Using GFN1-xTB in tblite, runs at several settings of the share of As replaced by P are made until the longitudinal speed of sound of GaAs (zinc blende) lies within 0.050 km/s of 4.302 km/s. Calculations are available only at 0, 25, 50 and 75 %.

At 75 %, the first run yields 5.260 km/s. With the extreme setting already giving too high a value, only settings in one direction are left to test. Next is 25 %, with a result of 4.610 km/s.

Drawing a straight line through the last two results gives about 1 % for the target. We use 0 %, the nearest available setting, and obtain 4.300 km/s. The result lies within the tolerance, so the search stops here.